**The ionisation energy of films with (010) faces that contain sulfur: locating a target value**

We have 15 films with (010) faces that contain sulfur. We look for one with an ionisation energy of 5.29 eV, within 0.08 eV. Each candidate is calculated separately with PBEsol, using Quantum ESPRESSO 7.5.

Start with what is known. Earlier calculations give the following band gaps for the candidates.

```
candidate,crystal structure,film,band gap (eV)
AlGaS3(010),Cm,7.2 Å,1.390
BaCSNCl(010),P2_1/m,4.6 Å,4.150
Zn3SeS2(010),Imm2,11.6 Å,1.963
BaSnS2(010),P2_1/c,6.0 Å,1.947
V2SO4(010),–,"12 Å, S at the surface",1.093
Na2SO4(010),Fddd,4.9 Å,4.557
MnCd2S3(010),Imm2,6.0 Å,0.764
Hg3SeS2(010),Cm,6.3 Å,0.787
Hg4TeSeS2(010),Cm,10.8 Å,0.411
Cu2SiSeS2(010),Imm2,22.0 Å,0.317
Zn5TeSeS3(010),Imm2,3.9 Å,1.813
K3S2Cl3O7(010),–,"8 Å, S at the surface",3.399
CuAgS(010),Pnma,4.0 Å,2.353
ZrS2(010),P2_1/c,6.3 Å,0.846
Sb2TeSeS(010),P2_1/m,4.1 Å,1.621
```

To choose, we look at earlier results for films with (010) faces that contain sulfur. There, a higher ionisation energy mostly goes with a larger band gap.

For V2SO4(010), the first candidate, we get 6.68 eV. The value is above the target. The next candidate should have a smaller band gap. We take Cu2SiSeS2(010), whose band gap is 0.317 eV. The result is 4.58 eV. By a linear estimate, the target needs a band gap of about 0.579 eV. The nearest crystal left is Hg4TeSeS2(010), with 0.411 eV. Its value is 5.24 eV. The search ends here, since this crystal is the one we looked for.